# Finding a crystal with a given density among crystals of space group I4/mmm

Here is a search problem. Which of these 11 crystals of space group I4/mmm has a density of 14.5 g/cm³ to within 0.3 g/cm³? We answer it with VASP at the revPBE level, one candidate after another.

To guide the choice, we use the mean atomic mass, which is known for all candidates:

| candidate | mean atomic mass (u) |
|---|---|
| Sc | 44.96 |
| BaNi2P2 | 63.33 |
| WSi2 | 80.00 |
| Sn | 118.71 |
| Rb3Ba | 98.43 |
| Cu3O2 | 44.53 |
| SrCu2As2 | 72.91 |
| H | 1.01 |
| Sb | 121.76 |
| Ta3Cu | 151.60 |
| MoSi2 | 50.71 |

Earlier results for crystals of space group I4/mmm show that those with a higher mean atomic mass mostly have a higher density. We use this to guide the choice.

We start with Sb, which gives 7.2 g/cm³. This is too low, so a crystal with a higher mean atomic mass is chosen next: Ta3Cu, with a mean atomic mass of 151.60 u. It gives 14.6 g/cm³. The result is close enough, so the search can stop here with this crystal.